Here we search for the biaxial strain in the (111) plane that gives MnIrSb (half-Heusler) a Fermi velocity of 4.06 ×10⁵ m/s, to within 0.01 ×10⁵ m/s. The calculations are done with PBEsol, using FLEUR. It helps to know from the start that runs are possible only at 0, +0.75, +1.5 and +2.25 % and at no setting in between.

As a starting point we choose 0 %, and the calculation gives 4.28 ×10⁵ m/s.

A value that is too high at an extreme setting narrows the search a good deal: only the settings on one side are left. Following this, we move on to +0.75 %. The calculation gives 4.20 ×10⁵ m/s.

If we draw a straight line through the last two results, it meets the target at roughly +2.06 %. We take the closest available setting, +2.25 %, and get 4.06 ×10⁵ m/s.

This is close enough to the target of 4.06 ×10⁵ m/s, so the search ends after three runs.